Finding a crystal of the required maximum zone-centre phonon frequency without LO shift among crystals of space group P4/mmm

Runs with PBEsol in VASP are made on 11 crystals of space group P4/mmm, one candidate at a time, to find one with a maximum zone-centre phonon frequency without LO shift of 186.68 cm⁻¹ to within 20.00 cm⁻¹. The volume per atom of each candidate is known from earlier calculations:

```json
[
  {"candidate": "NbPtMo2", "volume per atom (Å³)": 15.672},
  {"candidate": "HfRuN2", "volume per atom (Å³)": 10.547},
  {"candidate": "PdIrSi2", "volume per atom (Å³)": 13.485},
  {"candidate": "Cu5Ag", "volume per atom (Å³)": 12.282},
  {"candidate": "Co2RuMo", "volume per atom (Å³)": 12.038},
  {"candidate": "NaSn", "volume per atom (Å³)": 25.253},
  {"candidate": "CdCu", "volume per atom (Å³)": 15.448},
  {"candidate": "Ta3NbC4", "volume per atom (Å³)": 10.974},
  {"candidate": "CdSnTeSe", "volume per atom (Å³)": 26.634},
  {"candidate": "CoCuMo2", "volume per atom (Å³)": 12.968},
  {"candidate": "SrCaZr2O6", "volume per atom (Å³)": 13.956}
]
```

As a guide: in earlier results for crystals of space group P4/mmm, a larger volume per atom usually came with a lower maximum zone-centre phonon frequency without LO shift.

We begin with Co2RuMo. Its maximum zone-centre phonon frequency without LO shift is calculated as 238.94 cm⁻¹. That is too high, so a crystal with a larger volume per atom is next: PdIrSi2, whose volume per atom is 13.485 Å³. It gives 372.78 cm⁻¹. The result for PdIrSi2 moved away from the target, against the rule of thumb, so volume per atom is not all that counts. The search goes on. Since that is too high, NbPtMo2 is run next for its larger volume per atom (15.672 Å³). It gives 254.75 cm⁻¹. Above target, hence a candidate with a larger volume per atom: NaSn, with 25.253 Å³, giving 180.18 cm⁻¹. That matches the target of 186.68 cm⁻¹. Search closed after four runs.